### Crystals that contain vanadium: which one has the wanted Fermi velocity

The target is a Fermi velocity of 1.59 ×10⁵ m/s, with a tolerance of 0.07 ×10⁵ m/s. There are 11 crystals that contain vanadium to choose from. Each Fermi velocity comes from a PBE+D3(BJ) calculation in GPAW 26.7.0.

The table below gives the known mean atomic mass of every candidate.

\begin{tabular}{lr}
\hline
candidate & mean atomic mass (u) \\
\hline
VSeS (P3m1) & 54.0 \\
VTeBrCl (Imm2) & 73.5 \\
VTeSe (P3m1) & 85.8 \\
VPBr (P3m1) & 53.9 \\
VTe2 (CdI2 type) & 102.0 \\
VSbCl (P3m1) & 69.4 \\
VBrClO (Imm2) & 45.6 \\
VO2 (CdI2 type) & 27.6 \\
VTeSe (R3m) & 85.8 \\
VSBrCl (Imm2) & 49.6 \\
VAsCl (P3m1) & 53.8 \\
\hline
\end{tabular}

Earlier results for crystals that contain vanadium show a trend. Those with a higher mean atomic mass mostly have a higher Fermi velocity. This trend guides the choice of candidates.

1. The first crystal tried is VSBrCl, with a Fermi velocity of 1.29 ×10⁵ m/s.
2. This lies below the target. Next is VSeS, whose mean atomic mass is higher, at 54.0 u. Its result is 2.98 ×10⁵ m/s.
3. This is too high. So a crystal with a lower mean atomic mass is next: VAsCl, with 53.8 u. It gives 1.48 ×10⁵ m/s.
4. The value falls short of the target. The search moves to a higher mean atomic mass. VPBr has 53.9 u and gives 1.59 ×10⁵ m/s.

This crystal reaches 1.59 ×10⁵ m/s within the tolerance. The search stops here.